**The elastic constant C11 of crystals of space group R3m that contain carbon: a targeted search**

Aim of this experiment: find, among 10 crystals of space group R3m that contain carbon, one with an elastic constant C11 of 447.5 GPa (tolerance 8.0 GPa). Method: PET-OMat-S in UPET, one candidate after the other.

For each candidate, the formation energy is known from previous calculations, as listed here.

```
candidate    formation energy (eV/atom)
ZnAl3C3                            0.15
Si4GeSn3C8                         0.33
Ti2Mo2C3                          −0.37
NbSiCN                            −0.20
Cu4SeC4S3N4                        0.12
TiNb3C2N2                         −0.92
Zr2Hf2CN3                         −1.63
TaSi7C8                           −0.17
Ti3V2C2N3                         −1.20
NbCrCN                            −0.45
```

Previous results for crystals of space group R3m that contain carbon suggest a rule we can use here: a higher formation energy mostly comes with a lower elastic constant C11. We pick candidates accordingly.

Run 1: TiNb3C2N2, which gives 471.5 GPa. Too high. The next candidate should have a higher formation energy, so we take NbCrCN, whose formation energy is −0.45 eV/atom. Result: 461.8 GPa. A straight line through the last two results puts the target at a formation energy of about 0.24 eV/atom. Of the remaining candidates, ZnAl3C3 (0.15 eV/atom) comes nearest. It gives 265.6 GPa. From a linear estimate through the two most recent results, the target should lie at a formation energy of about −0.41 eV/atom. The next candidate is Ti2Mo2C3, with −0.37 eV/atom, and it gives 415.5 GPa. Here the search is closed with a negative result. The wanted crystal, aimed at 447.5 GPa, should have a formation energy from −0.45 eV/atom to −0.37 eV/atom, judging by the guiding rule and the data at hand. No untried candidate has a formation energy there. Of all four runs, the one closest to the goal gave 461.8 GPa for NbCrCN.